# Determination of the biaxial strain in the (001) plane that gives W3Si5Ge (Cm) the required density of states near the Fermi level

Calculations with PBEsol in VASP are carried out at several settings of biaxial strain in the (001) plane in order to determine where the density of states near the Fermi level of W3Si5Ge (Cm) reaches 0.19 states/eV per atom, within 0.01 states/eV per atom. Runs can be carried out at 0, +1.2, +2.4 and +3.6 % only.

Starting at 0 %, the value obtained is 0.10 states/eV per atom. At the extreme setting used first, the computed value is too low. The remaining settings lie on a single side, and +2.4 % is taken next. It gives 0.16 states/eV per atom. Fitting a straight line to the two most recent runs gives an estimate of about +3.6 %. The nearest setting that can be used is +3.6 %, where the result is 0.19 states/eV per atom. The deviation from 0.19 states/eV per atom is within the tolerance. The search is therefore complete after three runs.